For CsLuTi2O6 (Amm2), the pressure is varied until the volume per atom comes to 12.24 Å³ within 0.03 Å³. Method: r2SCAN, program: VASP. The available settings are limited to 0, 1.5, 3, 4.5 and 6 GPa.

Starting at 0 GPa, a value of 12.76 Å³ is found. Because pressure lowers the volume per atom, and the value obtained so far is too high, the search was moved to 3 GPa. This run gave 12.37 Å³. By a straight line through the two latest results, the target lies at about 4.0 GPa. The run at 4.5 GPa, nearest to it, gives 12.23 Å³. This meets the target of 12.24 Å³ within the tolerance. No further runs were made.